# Selection from films with (100) faces that contain oxygen on the basis of electron affinity

This memo sets out a search among 12 films with (100) faces that contain oxygen for an electron affinity of 3.629 eV within 0.100 eV, calculating one candidate at a time with PBE in GPAW 26.7.0. The geometries used here are those obtained from an earlier relaxation with PBEsol. The table below lists the band gap of every candidate, as obtained in earlier calculations.

| candidate | crystal structure | film | band gap (eV) |
|---|---|---|---|
| GaNO4(100) | I-4 | 4.5 Å | 3.261 |
| ZnSiO3(100) | C2/m | 11.8 Å | 1.559 |
| Mg2SnO4(100) | Pbam | 7.8 Å | 1.796 |
| MgHfTiO5(100) | C2/m | 10.0 Å | 2.574 |
| SiO2(100) | P4_12_12 | 5.0 Å | 5.776 |
| ZrTiO4(100) | Pmn2_1 | 7.8 Å | 3.709 |
| TiGeO4(100) | Pmn2_1 | 7.3 Å | 1.684 |
| PbO2(100) | Pbcn | 5.1 Å | 0.518 |
| CsCNO(100) | Pnma | 11.7 Å | 4.394 |
| TiSiO4(100) | Cmmm | 15.6 Å | 1.003 |
| Hf3Ti2O10(100) | – | 9 Å, Ti at the surface | 1.576 |
| NbNO(100) | I4_1md | 3.9 Å | 1.878 |

For films with (100) faces that contain oxygen, previous results indicate that the electron affinity is mostly smaller where the band gap is larger. The choice of the next candidate follows this trend.

PbO2(100) was calculated first and gives 6.720 eV. Since the value is too high, the search moves to a larger band gap and takes ZrTiO4(100) (3.709 eV), which yields 3.610 eV. The result lies within tolerance of the target of 3.629 eV, so the search closes with this crystal.